The task is to find which of 8 crystals that contain cobalt has a maximum atomic spin moment of 2.12 μB, within 0.08 μB. The maximum atomic spin moment is calculated for one candidate at a time with r2SCAN in the unnamed code. A prior relaxation with PBEsol provided the crystal structures for these calculations.

Earlier calculations provide the density of states at the Fermi level for the candidates as follows.

```
candidate,structure,DOS at the Fermi level (states/eV per atom)
Fe2Co3Ni3,Pmmm,0.66
Fe2CoNi,P4/mmm,1.01
NbMnTlCo,F-43m,0.92
Pr2TiCoO6,Fm-3m,1.80
Lu2TiCoO6,Fm-3m,0.22
Co4Ni4CN,P4/mmm,0.88
Mn4Co4CN,P4/mmm,0.71
Ta4CoRu,P4/mmm,0.63
```

The choice of candidate follows a trend from earlier results for crystals that contain cobalt: where the density of states at the Fermi level is higher, the maximum atomic spin moment is mostly larger as well.

Calculation of Fe2CoNi comes first and gives 3.04 μB.

The result lies above the target. Next is Ta4CoRu, whose density of states at the Fermi level of 0.63 states/eV per atom is lower, and the calculation gives 1.08 μB.

Linear estimate from the last two results: a density of states at the Fermi level of about 0.83 states/eV per atom. Nearest candidate left: Co4Ni4CN, with 0.88 states/eV per atom, giving 2.08 μB.

This crystal is the one that was looked for, and the search ends after three runs.